Among 9 crystals that contain bismuth, we search for a bulk modulus of 166 GPa, with a tolerance of 5 GPa. The bulk modulus is calculated for one candidate after another, with PET-OMAD-S in UPET 0.3.1. Below is the volume per atom of each candidate. These numbers are from earlier calculations.

```json
[
  {"candidate": "Hf6W6Bi3Sb (R3)", "volume per atom (Å³)": 18.905},
  {"candidate": "Y4GaPd4Bi (P4/m)", "volume per atom (Å³)": 21.205},
  {"candidate": "In3Au2Bi (R3m)", "volume per atom (Å³)": 24.669},
  {"candidate": "Pt6BiSb (I4mm)", "volume per atom (Å³)": 17.002},
  {"candidate": "TaAl2BiO8 (P2)", "volume per atom (Å³)": 10.443},
  {"candidate": "Tl3BiSe3 (R3m)", "volume per atom (Å³)": 29.292},
  {"candidate": "LuBi2IO4 (P4/mmm)", "volume per atom (Å³)": 17.841},
  {"candidate": "TaNb3Bi2P2 (Pmm2)", "volume per atom (Å³)": 19.023},
  {"candidate": "Bi8Se3S (P3m1)", "volume per atom (Å³)": 29.737}
]
```

Earlier results for crystals that contain bismuth show a trend. Those with a larger volume per atom mostly have a lower bulk modulus. I used this to choose the next candidate.

1. We start with LuBi2IO4. The result is 63 GPa.
2. Since the result is too low, we look for a smaller volume per atom. TaAl2BiO8 has 10.443 Å³. Its result is 185 GPa.
3. That value is too high. We move to a larger volume per atom and take Pt6BiSb, whose volume per atom is 17.002 Å³. The result is 168 GPa.

This is within the tolerance. So this crystal is the one, found after three runs.